Finding a crystal with a given mean nearest-neighbour distance among crystals of space group F-43m

We seek a crystal among 10 crystals of space group F-43m with a mean nearest-neighbour distance of 2.5336 Å, within 0.0500 Å. The mean nearest-neighbour distance is computed for one candidate at a time. The calculations use r2SCAN in the unnamed code. The table below lists the known mean atomic mass of each candidate.

```json
[
  {"candidate": "SiGeO4", "mean atomic mass (u)": 27.45},
  {"candidate": "TiSiO4", "mean atomic mass (u)": 23.32},
  {"candidate": "SnSiO4", "mean atomic mass (u)": 35.13},
  {"candidate": "HfSiO4", "mean atomic mass (u)": 45.10},
  {"candidate": "LiYRhSb", "mean atomic mass (u)": 80.13},
  {"candidate": "LiScRhSb", "mean atomic mass (u)": 69.14},
  {"candidate": "TiAlCoRu", "mean atomic mass (u)": 58.71},
  {"candidate": "LiYbRhSb", "mean atomic mass (u)": 101.17},
  {"candidate": "LiLuRhSb", "mean atomic mass (u)": 101.64},
  {"candidate": "SiPbO4", "mean atomic mass (u)": 49.88}
]
```

Among crystals of space group F-43m, a higher mean atomic mass mostly goes with a larger mean nearest-neighbour distance. Earlier results show this. We use it to pick the next candidate.

LiYRhSb is calculated first. Its mean nearest-neighbour distance is 2.8668 Å. This is too high. So a crystal with a lower mean atomic mass comes next. That is LiScRhSb, with a mean atomic mass of 69.14 u. It gives 2.7744 Å. Draw a straight line through the last two points. It meets the target near a mean atomic mass of 40.50 u. HfSiO4 is closest, at 45.10 u, and yields 1.6707 Å. A linear estimate asks for a mean atomic mass of about 63.90 u. Of the remaining crystals, TiAlCoRu is nearest, with 58.71 u. This gives 2.5619 Å. This matches the target of 2.5336 Å. The crystal sought is found after four runs.